The task is to find which of 11 films that contain oxygen reaches an electron affinity of 3.88 eV ±0.20 eV. Candidates are run one by one with PBEsol in CP2K.

Earlier calculations give the band gap of each candidate:

\begin{tabular}{lrrr}
\hline
candidate & crystal structure & film & band gap (eV) \\
\hline
Ba2HfO4(001) & I4/mmm & 6.7 Å & 2.9 \\
Cu2O(111) & Pn-3m & 9.8 Å & 0.5 \\
NbNO(110) & I4\_1md & 7.0 Å & 1.8 \\
Hf3Ge2O10(001) & – & 8 Å, Ge at the surface & 2.4 \\
GeSnO4(010) & Cmmm & 10.0 Å & 0.6 \\
SnO2(001) & Pa-3 & 10.3 Å & 0.4 \\
Si5Se2O8(0001) & – & 9 Å, Se at the surface & 2.3 \\
LiTaO3(11-20) & R3c & 5.1 Å & 4.0 \\
ZrHfO4(010) & Pc & 5.0 Å & 3.5 \\
TaAlO4(001) & P2/c & 4.9 Å & 2.8 \\
CdPbO2(010) & P2\_1/m & 4.0 Å & 2.2 \\
\hline
\end{tabular}

Earlier results for films that contain oxygen show that a larger band gap mostly goes with a smaller electron affinity, which guides the choice here.

1. Hf3Ge2O10(001) goes first and gives an electron affinity of 4.56 eV.
2. Since the value is too high, the next candidate is TaAlO4(001), whose band gap is larger (2.8 eV). Result: 4.01 eV.

It matches 3.88 eV, which ends the search after two runs.